## The strain along [001] under uniaxial stress required for a prescribed mean nearest-neighbour distance in Zn2HgTe3 (P1)

This search targets a mean nearest-neighbour distance of 2.6721 Å (within 0.0010 Å) for Zn2HgTe3 (P1) by varying the strain along [001] under uniaxial stress. All runs use r2SCAN in the unnamed plane-wave code. The settings available to me were -2.4, -1.2, 0, +1.2 and +2.4 %, and I have no results in between.

I begin at 0 %, where I find 2.6781 Å.

At this point my result was too high. It is known that stretching a crystal usually moves its atoms apart, so the next setting I chose was -2.4 %, and it yielded 2.6657 Å.

A straight line through the last two runs reaches the target at about -1.2 %. The nearest available setting is -1.2 %, which gives 2.6720 Å.

This matches the target of 2.6721 Å within the tolerance, so I stopped the search after three runs.